# Finding the share of P replaced by Te that gives AlP (wurtzite) a target lattice parameter a

The question addressed here is what share of P replaced by Te gives AlP (wurtzite) a lattice parameter a of 3.9726 Å, to within 0.0040 Å. Each step is a calculation with GFN1-xTB, carried out in tblite 0.8.0. The available settings are limited to 0, 4.17, 6.25 and 12.5 %.

A first calculation at 6.25 % returns 3.9793 Å. As the result exceeds the target and one run cannot indicate the way to go, a further calculation is done at 4.17 %, with a result of 3.9700 Å. That lies close enough to 3.9726 Å, and the search stops after two runs. For exactly 3.9726 Å, interpolation between runs gives a setting of about 4.75 %.